Task: find the biaxial strain in the (001) plane that brings the volume per atom of Sr2TaGaO6 (I4/m) to 12.30 Å³. The result may deviate by 0.01 Å³. We compute with PET-OMat-S+D3(BJ) in UPET 0.3.1. We can run the calculation at -1, -0.5, 0, +0.5 and +1 %, and at no other setting.

The first run is at −0.5 %. It gives 12.36 Å³. The value so far is too high. We know that stretching a crystal usually gives it more volume. The next setting is therefore −1 %. It gives 12.30 Å³. This is within the tolerance. The search ends.